### Screening of crystals that contain scandium by minimum optical phonon frequency

A crystal with a minimum optical phonon frequency of 75.2 cm⁻¹ (tolerance 4.0 cm⁻¹) is sought among 13 crystals that contain scandium. Each candidate is calculated in turn, using r2SCAN in the unnamed plane-wave code. The table below lists the bulk modulus for each candidate, as obtained in earlier calculations.

| candidate | bulk modulus (GPa) |
|---|---|
| Sc5GaN6 (P-6m2) | 172.69 |
| ScIrSi3 (I4mm) | 138.99 |
| ScAlCu2O4 (P-3m1) | 163.60 |
| ScGa2N3 (Imm2) | 174.88 |
| Sc2AlInO6 (R3) | 197.02 |
| YSc2N3 (I4/mmm) | 189.89 |
| ScAsO4 (I-4) | 8.66 |
| ScGaO3 (R3c) | 193.95 |
| ScAl2GaN4 (P4/mmm) | 240.56 |
| La3ScGe3 (P-6m2) | 58.78 |
| Y2Sc3InN6 (C2/m) | 188.88 |
| Sc3ZrN4 (Pm-3m) | 229.38 |
| Sc3InN4 (Pm-3m) | 205.67 |

Previous results show that, for crystals that contain scandium, the bulk moduli and minimum optical phonon frequencies mostly rise together: a higher bulk modulus goes with a higher minimum optical phonon frequency. The choice was made accordingly.

For Sc5GaN6, taken first, the minimum optical phonon frequency is found to be 130.4 cm⁻¹.

Since the result is too high, ScIrSi3 follows, its bulk modulus being lower at 138.99 GPa. It gives 88.5 cm⁻¹.

This is too high, so a crystal with a lower bulk modulus is taken next: La3ScGe3, with 58.78 GPa. It gives 68.6 cm⁻¹.

Search closed without a match. From the results so far and the rule used to guide the search, the wanted crystal is expected to have a bulk modulus between 58.78 GPa and 138.99 GPa, but none of the untried candidates falls in that range. The closest result was obtained for La3ScGe3, at 68.6 cm⁻¹. Runs made: three runs.